Among 11 crystals of three elements, a crystal is sought whose maximum atomic spin moment equals 4.06 μB to within 0.10 μB. Candidates are calculated one after the other with PBE+U in VASP 6.6.1. For each candidate, the volume per atom has been obtained in earlier calculations. These values are as follows.

| candidate | structure | volume per atom (Å³) |
|---|---|---|
| Eu3Ru2Ge3 | Cmcm | 22.8 |
| Ni3SeO6 | P2_1/c | 9.9 |
| Mn8AgO13 | R-3 | 11.5 |
| EuAlCu | Amm2 | 20.9 |
| Mn4InO8 | P6_3mc | 11.7 |
| Mn11HgO16 | C2 | 12.1 |
| K2Mn8O17 | C2/m | 12.8 |
| V2Fe4O9 | P2_1/c | 11.7 |
| Fe2S3O9 | P6_3/m | 14.4 |
| Gd2Mn2O7 | Fd-3m | 11.8 |
| Cr4GeO7 | P6_3 | 11.5 |

For crystals of three elements, earlier results indicate that the maximum atomic spin moment is mostly larger where the volume per atom is larger. The choice of the next candidate follows this.

1. The first crystal calculated is Gd2Mn2O7, with the result 6.84 μB.
2. With the value too high, Ni3SeO6 is chosen next for its smaller volume per atom of 9.9 Å³. Its result is 1.78 μB.
3. The result lies below the target. Moving to a larger volume per atom, the next candidate is Mn4InO8, at 11.7 Å³, and it gives 4.53 μB.
4. This is too high, so a crystal with a smaller volume per atom is taken next: Mn8AgO13, whose volume per atom is 11.5 Å³. It gives 4.04 μB.

This identifies the crystal sought, after four runs.